**Finding the strain along [001] under uniaxial stress that gives Sc2Ga5InN8 (P-42m) the wanted transverse strain**

The question is at which strain along [001] under uniaxial stress the transverse strain of Sc2Ga5InN8 (P-42m) reaches −0.624 %, within 0.060 %. I answered it with GFN1-xTB calculations in tblite 0.8.0. Keep in mind that runs are only possible at -2, -1, +1 and +2 %, so the answer has to be one of those settings.

I started at −2 % and got 0.670 %. The current value is too high, and a crystal that is stretched in one direction usually shrinks across it. That makes −1 % the sensible next step. It gave 0.319 %. Going by a straight line through the previous two points, the target should be near +1.7 %. At +2 %, the nearest setting on offer, the result is −0.627 %. That's within the tolerance, so the search is done.

All of the runs mentioned so far are collected here, oldest first:

| strain (%) | transverse strain (%) |
|---|---|
| −2 | 0.670 |
| −1 | 0.319 |
| 2 | −0.627 |